**Matching the ionisation energy of Al3Sb2P (Imm2) to a target value through the thickness of a film with (100) faces**

The aim is an ionisation energy of 5.27 eV for Al3Sb2P (Imm2), within 0.01 eV. The thickness of a film with (100) faces required is searched for with PBEsol in GPAW 26.7.0 with local orbitals. Calculations are available for 4.2, 6.3, 8.4 and 10.5 Å only.

A first run at 10.5 Å gives 5.01 eV.

Since the value at the extreme setting was already too low, the search is limited to the settings on one side. 6.3 Å is tried next and gives 5.06 eV.

The last step went the right way but not far enough, so 4.2 Å, further on, is tried next. It gives 5.27 eV.

The target of 5.27 eV is met within the tolerance, and the search is stopped.